The goal is the share of Mg replaced by Zn that brings the mean nearest-neighbour distance of Mg3Al2N4 (C2/c) to 1.87 Å, within 0.01 Å. We calculate with PBEsol in VASP. A run is possible at 0, 16.7, 50, 83.3 and 100 %, and at no setting in between or beyond.

The first run, at 0 %, gives 1.98 Å. A value that is too high at the outermost setting leaves only one direction open. The search therefore tries 50 % next and obtains 1.94 Å. The direction is right but the step is too small. A run further on, at 83.3 %, gives 1.92 Å. The value moves toward the target without reaching it. We continue to 100 % and obtain 1.87 Å. The target, 1.87 Å, is reached within the tolerance, and the search stops.

Here, in chronological order, are all the runs covered above.

| share replaced (%) | mean nearest-neighbour distance (Å) |
|---|---|
| 0 | 1.98 |
| 50 | 1.94 |
| 83.3 | 1.92 |
| 100 | 1.87 |